Which pressure gives SiGe (P3m1) the wanted density

At which pressure does the density of SiGe (P3m1) reach 4.142 g/cm³, within 0.010 g/cm³? We answer this with PBEsol calculations in the unnamed plane-wave code. Only the settings 0, 1.5, 3, 4.5 and 6 GPa are available for runs.

Starting at 0 GPa, the calculation gives 3.938 g/cm³.

The current result is too low, and pressure raises the density. The next run therefore uses 3 GPa and yields 4.075 g/cm³.

A straight line through the last two runs reaches the target at about 4.5 GPa. The nearest available setting is 4.5 GPa, which gives 4.138 g/cm³.

This lies within the tolerance of the target, so the search ends here.

The table below lists all runs described above in the order in which they were made.

| pressure (GPa) | density (g/cm³) |
|---|---|
| 0 | 3.938 |
| 3 | 4.075 |
| 4.5 | 4.138 |